At which pressure does the minimum direct gap of GaBN2 (R3m) come to 3.967 eV, to within 0.020 eV? We answer this question with r2SCAN calculations in VASP. Runs may be carried out at 0, 5, 10 and 20 GPa, and at no other settings.

The calculation at 0 GPa, our starting point, gives 3.757 eV. The first run was placed at one end of the range of settings, and its result came out too low. Only settings on one side are left to try, so the search moves to 5 GPa, which gives 3.864 eV. A straight line through the last two runs reaches the target at about 9.8 GPa. The nearest available setting is 10 GPa, which gives 3.955 eV. This value is close enough to 3.967 eV, and the search is complete after three runs.